# TiZn (CsCl type): volume per atom against biaxial strain in the (001) plane

Runs in UPET 0.3.1 with PET-MAD-S 1.6 are used to find the biaxial strain in the (001) plane at which the volume per atom of TiZn (CsCl type) comes to 15.291 Å³, to within 0.001 Å³. No setting other than -1.6, -0.8, 0, +0.8 and +1.6 % can be run.

The search begins at 0 %, which gives 15.317 Å³. The value so far is too high. Since stretching a crystal usually gives it more volume, the next setting is −1.6 %, on the side this points to. It gives 15.291 Å³. That meets the target of 15.291 Å³ within the tolerance, so no further runs are needed.